Volume per atom of Ta (bcc) as a function of biaxial strain in the (001) plane

The target is a volume per atom of 18.44 Å³ for Ta (bcc), within 0.03 Å³. To find the biaxial strain in the (001) plane that gives it, runs with PBE in VASP 6.6.1 were made. For this search, the permitted settings are -2, -1, 0, +1 and +2 % and no others.

The search begins at 0 %, which gives 18.28 Å³. It is known that stretching a crystal usually gives it more volume. As the current value is too low, the next setting is +1 %, and it gives 18.43 Å³. This lies within the tolerance, and the search ends here.